In this example, the biaxial strain in the (001) plane is sought at which the minimum direct gap of Sc4GaInN6 (C2/m) reaches 1.021 eV, within 0.007 eV. The question is answered by calculations with PBE in Quantum ESPRESSO. Runs are restricted to a fixed set of settings, namely -4.5, -3, -1.5 and 0 %.

A value of 1.067 eV is found in the first run, which is made at 0 %. The search was started at an extreme setting, and the result came out too high. Only one direction is left open. With -3 %, the next run yields 1.001 eV.

By a linear estimate through the last two points, about -2.1 % would be needed. The run is therefore made at -1.5 %, the nearest available setting, and gives 1.034 eV. For the target of 1.021 eV, the two neighbouring settings -3 % and -1.5 % bracket the value, but each misses it by more than the tolerance. The closest result is therefore taken: 1.034 eV, obtained with -1.5 %. A linear estimate places the target at about -2.1 %.